The goal is a bulk modulus of 95.4 GPa, within 7.0 GPa. We test 13 crystals that contain zirconium one by one, using PET-OMat-S in UPET. Known values of formation energy from earlier calculations:

| candidate | formation energy (eV/atom) |
|---|---|
| ZrHfAl2Au2 (P-62m) | -0.61 |
| ZrHfNbN3 (P-3m1) | -1.54 |
| ZrHfPd6 (P4/mmm) | -0.84 |
| Zr6TeSe5 (P-62m) | -1.20 |
| ZrTaGe2 (R-3m) | -0.35 |
| ZrNb2MoN4 (P3m1) | -0.90 |
| ZrHfTi2N2 (Cmmm) | -1.32 |
| ZrHfAs3Se (P4mm) | -0.89 |
| Zr2Ti2VN5 (Imm2) | -1.58 |
| ZrTi2N3 (I4/mmm) | -1.74 |
| ZrZn3 (Cu3Au type) | -0.26 |
| ScZr2V (Pmm2) | 0.22 |
| Zr2Ta3CrN6 (P3m1) | -1.00 |

For crystals that contain zirconium, formation energy and bulk modulus mostly move in opposite directions in earlier results. A higher formation energy therefore suggests a lower bulk modulus.

The search begins with Zr2Ti2VN5, which gives 241.1 GPa. Since the value is too high, we try ZrTaGe2. Its formation energy of -0.35 eV/atom is higher. The result is 128.0 GPa. A linear estimate from the last two results points to a formation energy near 0.00 eV/atom. The closest remaining candidate is ScZr2V (0.22 eV/atom). Its result is 68.1 GPa. By a straight line through the last two points, the target lies near a formation energy of -0.04 eV/atom. We take ZrZn3, with -0.26 eV/atom, and obtain 92.4 GPa. The tolerance is met. The search is complete after four runs.